**Finding the share of Al replaced by B for a set mean nearest-neighbour distance in AlN (wurtzite)**

The search varies the share of Al replaced by B until the mean nearest-neighbour distance of AlN (wurtzite) matches 1.548 Å within 0.020 Å, using MACE-MPA-0 in MACE. Runs are possible at 0, 12.5, 50, 75 and 100 % only.

The first run, at 0 %, gives 1.905 Å. The first result, from a setting at the end of the range, lies above the target. The remaining settings all lie on one side, and the search picks 50 % from them. This run returns 1.662 Å.

The last two runs, joined by a straight line, point to about 73 %. The search takes 75 %, the nearest available, and obtains 1.620 Å. The value moved toward the target without reaching it. A run further on, at 100 %, gives 1.560 Å. The value falls within the tolerance of the target, which ends the search.

The table below lists every run described above, in the order of execution.

| share replaced (%) | mean nearest-neighbour distance (Å) |
|---|---|
| 0 | 1.905 |
| 50 | 1.662 |
| 75 | 1.620 |
| 100 | 1.560 |